# Searching crystals of space group P3m1 for a target longitudinal speed of sound

Which of 12 crystals of space group P3m1 has a longitudinal speed of sound of 4.018 km/s, to within 0.200 km/s? Calculations with PET-OMAD-S in UPET, one candidate at a time, answer this. The mean atomic mass of all candidates is already available, as shown in the following table.

```
candidate     mean atomic mass (u)
Si7SnC8                      25.71
TiNb3Si2C6                   37.90
Al3Sb2P                      59.24
AlGaIn4Sb6                  107.21
Ga3In3As2N4                  63.29
InAgSn                      113.80
Sc3GaIn4N8                   48.50
Zn2Cd4Te3Se3                100.01
CaGaSnH                      57.38
Si3Ge2Sn                     58.04
TaGeSnC                      96.08
Al2InSbP2                    58.75
```

For crystals of space group P3m1, previous results suggest that the longitudinal speed of sound is usually lower when the mean atomic mass is higher. This steers the search. The first candidate is Al2InSbP2, and its longitudinal speed of sound comes out as 5.004 km/s. The result is too high. Choosing a higher mean atomic mass, we take Al3Sb2P, whose mean atomic mass is 59.24 u, and get 5.094 km/s. The result for Al3Sb2P has moved away from the target, against the rule of thumb, so the mean atomic mass is clearly not all that counts. The search continues. Since the value is too high, a crystal with a higher mean atomic mass comes next. That is Ga3In3As2N4, at 63.29 u, and it yields 5.081 km/s. Since the value is too high, a crystal with a higher mean atomic mass comes next. That is TaGeSnC, at 96.08 u, and it yields 4.009 km/s. That matches the target of 4.018 km/s, and the search stops after four runs.